Finding the pressure at which B6PN5 (R32) reaches a given minimum direct gap

Our task is to locate the pressure that brings the minimum direct gap of B6PN5 (R32) to 2.745 eV, within 0.004 eV, by means of HSE06@PBE calculations in GPAW. It should be mentioned that the crystal structures had been relaxed with rev-vdW-DF2 before these values were calculated. The search is restricted to the settings at which runs can be performed, namely 0, 1, 2 and 4 GPa.

At 0 GPa, the initial run gives 2.800 eV.

The first run was made at the extreme setting, and the value obtained is too high. Only settings on one side remain, so 2 GPa is taken next. It gives 2.747 eV.

This value is close enough to 2.745 eV, and the search is complete after two runs.